To find the share of Si replaced by Ge at which the shear modulus of Si5SnN8 (Pm) is 82.80 GPa, within 0.50 GPa, I ran a series of calculations with HSE06 in the unnamed plane-wave code. I should add that I can only run the calculations at 40, 60, 80 and 100 % and at nothing in between.

I started at 100 % and got 74.76 GPa.

Since the starting run sat at the extreme end of the range and its result was already too low, the search could only move the other way. I tried 80 % next and got 78.58 GPa.

A linear estimate from the last two runs gives roughly 58 %, and since 60 % is the nearest available setting, I ran that and obtained 82.61 GPa.

Since this lies within the tolerance, the search was complete after three runs.

All of the runs described so far are listed below, from first to last.

```
share replaced (%)  shear modulus (GPa)
100                               74.76
80                                78.58
60                                82.61
```